**Finding the pressure that gives LiYS2O8 (Amm2) a target mean nearest-neighbour distance**

We look for the pressure at which LiYS2O8 (Amm2) has a mean nearest-neighbour distance of 1.5967 Å, within 0.0030 Å, and run PET-OMat-S+D3(BJ) calculations in UPET 0.3.1 to find it. A run is possible at 0, 5, 10 and 15 GPa, and at no setting in between or beyond.

The search begins at 15 GPa, which gives 1.5719 Å.

So far the result is too low. Because pressure usually brings the atoms closer together, the next run uses 5 GPa and obtains 1.5902 Å.

A straight line through the last two runs reaches the target at about 1.4 GPa. The nearest available setting is 0 GPa, which gives 1.6028 Å.

The search ends without a match. The target of 1.5967 Å lies between the results for the neighbouring settings 0 GPa and 5 GPa, yet both miss the tolerance. Of the two, 0 GPa comes closest with 1.6028 Å. Linear interpolation puts the target at roughly 2.4 GPa.